Question: which of 17 crystals that contain silicon has an estimated Vickers hardness of 27.45 GPa, within 0.80 GPa? Method: PBEsol in the unnamed plane-wave code, one candidate per run. The table lists the formation energy of each candidate, taken from earlier calculations.

| candidate | formation energy (eV/atom) |
|---|---|
| Si5GeN8 (I-4) | −0.9605 |
| Si3N4 (P6_3/m) | −1.2195 |
| Si2Sn (Cm) | 0.1360 |
| SiC (zinc blende) | −0.2730 |
| SiGe4SnN8 (R3m) | −0.1401 |
| Si9Ge2Sn (Cm) | 0.0465 |
| Si14GeSn (P-42m) | 0.0375 |
| Si4GeC5 (I-4) | −0.1447 |
| Si13Sn (R3) | 0.0304 |
| Si5Ge7Sn2 (Imm2) | 0.0493 |
| SiSnC2 (P3m1) | 0.3979 |
| Si5Ge6Sn (C2) | 0.0370 |
| Si2Ge3Sn (P3m1) | 0.0713 |
| Si3Ge11 (R3m) | 0.0102 |
| Si2GeN4 (P2_1/m) | −0.8579 |
| Si13Ge (R3) | 0.0023 |
| Si7Sn5 (P3m1) | 0.1748 |

Earlier data on crystals that contain silicon link the formation energy to the estimated Vickers hardness. A higher formation energy there mostly means a lower estimated Vickers hardness. This directs the search.

The first run is for SiGe4SnN8. Its estimated Vickers hardness is 24.46 GPa. The value falls short. Moving to a lower formation energy, the next candidate is SiC (−0.2730 eV/atom). It gives 28.20 GPa. That is close enough to 27.45 GPa. This crystal is the one looked for.